**Which pressure gives Ca3BiN (Pm-3m) the wanted mean nearest-neighbour distance**

Runs with PBEsol in CP2K 2026.2 determine at which pressure the mean nearest-neighbour distance of Ca3BiN (Pm-3m) equals 2.6288 Å, within 0.0010 Å. Our setup supports runs at 0, 0.5, 1 and 2 GPa only.

The first run, at 0 GPa, gives 2.6432 Å.

The value so far is too high. Since pressure usually brings the atoms closer together, the search moves to 1 GPa, which gives 2.6284 Å.

The target of 2.6288 Å is met within the tolerance, so no further run is needed.